## Screening crystals that contain phosphorus for a target density

Task: find which of 9 crystals that contain phosphorus has a density of 7.4 g/cm³, within 0.1 g/cm³. The density is calculated for one candidate at a time, with PET-OMat-S in UPET 0.3.1.

The mean atomic mass of each candidate is already known:

| candidate | structure | mean atomic mass (u) |
|---|---|---|
| In4SbP3 | P3m1 | 84 |
| Ba2Pd4Ge3P | P4mm | 95 |
| AlGa3AsPN2 | Cm | 46 |
| Ga3SbP2 | P3m1 | 65 |
| Ga2InP3 | P3m1 | 58 |
| Al3P2N | Cmc2_1 | 26 |
| B4PN3 | Amm2 | 15 |
| Al2Ga2P3N | Fmm2 | 38 |
| Y3ZnTlAs3P | R3m | 88 |

The choice follows a trend seen in earlier results. For crystals that contain phosphorus, those with a higher mean atomic mass mostly have a higher density.

Run 1 is Y3ZnTlAs3P. The density comes out at 4.5 g/cm³. Below target. Next candidate: Ba2Pd4Ge3P, whose mean atomic mass is higher at 95 u. Result: 7.4 g/cm³. This is the crystal in question, and the search is done.